Target density within a set of crystals that contain selenium

The task is to find, among 13 crystals that contain selenium, one with a density of 6.8 g/cm³ within 0.1 g/cm³. The density is calculated with PET-OMat-S in UPET, candidate by candidate. The mean atomic mass of each candidate is already known:

```
candidate    structure  mean atomic mass (u)
Mg3SnPb2Se6       C2/m                 89.99
Co2GeSeS2         P2_1                 55.60
MnCu2SnSe4       I-42m                 77.08
CdSnPbSe3           Cm                112.54
RbLuTeSe          Pmm2                116.75
HgSe          wurtzite                139.78
MgZnSeS           P3m1                 50.18
ZrZnCu2Se4        Ama2                 74.95
Zn2Hg3Se2S3         Cm                 98.67
Ni3SeS              R3                 57.42
Mg6Se5S           P3m1                 47.73
GaAgSeS             Cc                 72.16
SnPb2Se3         P-3m1                128.34
```

For crystals that contain selenium, earlier results link a higher mean atomic mass mostly to a higher density. The next candidate is chosen accordingly.

1. Starting with Zn2Hg3Se2S3, we obtain a density of 6.4 g/cm³.
2. Too low. We move to a higher mean atomic mass and take CdSnPbSe3 (112.54 u), which gives 6.8 g/cm³.

This crystal fits the target within tolerance, so the search stops here.